Finding the share of Na replaced by Li that gives Na5ReO6 (C2/m) a target density

This section searches for the share of Na replaced by Li at which Na5ReO6 (C2/m) has a density of 4.56 g/cm³, within 0.03 g/cm³. The runs use PBEsol in VASP 6.6.1. At present, the runs are limited to 0, 40, 80 and 100 %.

The search opens with a run at 100 %, which gives 5.13 g/cm³. Starting from an end of the range produced a value that was too high, so all remaining candidates lie on one side. Next in line is 80 %, with a result of 4.94 g/cm³. Drawing a straight line through the last two results puts the target near 40 %. The closest setting on offer, 40 %, gives 4.70 g/cm³. A straight line through the last two runs reaches the target at about 17 %. The nearest available setting is 0 %, which gives 4.58 g/cm³. With the target of 4.56 g/cm³ met within the tolerance, the search ends.